### Finding a crystal with a given shear modulus among crystals that contain nitrogen

Among 11 crystals that contain nitrogen, we looked for a crystal whose shear modulus came to 118 GPa, to within 6 GPa, running r2SCAN+rVV10 in VASP for one candidate at a time. Here is the formation energy for each candidate, as known from earlier calculations.

```
candidate    structure  formation energy (eV/atom)
ZrN          rock salt                     -2.0718
GaB5N6           P-62m                     -1.1066
H4BrN            P-43m                     -0.6602
BN                 R3m                     -1.4524
InN        zinc blende                     -0.1661
BN         zinc blende                     -1.4270
HfN          rock salt                     -2.0702
ScGaN2            R-3m                     -1.2592
Ga5BN6           P-62m                     -0.3920
B2PN             P-6m2                      0.0674
TiN          rock salt                     -2.0611
```

We relied on a trend from earlier results for crystals that contain nitrogen: a higher formation energy mostly came with a lower shear modulus. The first candidate was BN (zinc blende), and its shear modulus came out as 404 GPa. It was too high, so we went for a crystal with a higher formation energy. That was B2PN, at 0.0674 eV/atom, and it came out at 47 GPa. A straight line through the last two results put the target at a formation energy of about -0.2298 eV/atom. Of the crystals left, InN came nearest, with -0.1661 eV/atom, and it gave 53 GPa. It was too low, so we went for a crystal with a lower formation energy. That was H4BrN, at -0.6602 eV/atom, and it came out at 14 GPa. This time the rule of thumb failed. H4BrN took us further from the target, so the formation energy was not all that counted. We kept going. Since the result was below the target, we moved to a lower formation energy and took ScGaN2 (-1.2592 eV/atom), which gave 117 GPa. That result met the target, and we were done after five runs.